The question is which pressure brings the volume per atom of H10C14SNO (P2_1/c) to 9.087 Å³, within 0.050 Å³. Calculations with rVV10 in the unnamed plane-wave code answer it. Runs are possible only at 0, 0.5, 1, 1.5 and 2 GPa.

First setting: 0 GPa. Result: 9.835 Å³. So far the result is too high. Since pressure lowers the volume per atom, the next setting is 0.5 GPa. It gave 9.543 Å³. Fitting a straight line to the last two points puts the target at about 1.28 GPa. The run at 1.5 GPa, the nearest option, gives 9.090 Å³. The value falls inside the tolerance. The search took three runs in all.